The question addressed here is what strain along [111] under uniaxial stress gives KMgH3 (cubic perovskite) a volume per atom of 12.547 Å³, to within 0.010 Å³. Each step is a calculation with PET-MAD-S 1.6, carried out in UPET 0.3.1. The available settings are limited to -2.25, -1.5, -0.75 and 0 %.

The first run, at 0 %, gives 12.625 Å³.

It is known that stretching a crystal usually gives it more volume. As the value at this point was too high, -1.5 % was chosen next and returned 12.464 Å³.

On a straight-line estimate the target falls at about -0.73 %, so the next run is at the nearest setting, -0.75 %. It gives 12.545 Å³.

As this is close enough to the target of 12.547 Å³, no further runs were needed.